Which biaxial strain in the (001) plane gives MnCu2SnS4 (I-42m) a mean nearest-neighbour distance of 2.309 Å, within 0.001 Å? Runs with PBEsol in the unnamed code settle the question. Calculations are available only at the following settings: -0.75, 0, +0.75 and +1.5 %.

At 0 %, the first run yields 2.304 Å. Because stretching a crystal usually moves its atoms apart and the value so far is too low, +1.5 % is the setting to try next. It gives 2.313 Å. Drawing a straight line through the last two results puts the target near +0.83 %. At +0.75 %, the nearest setting, the value is 2.309 Å. The target of 2.309 Å is thus met within the tolerance, and the search stops here.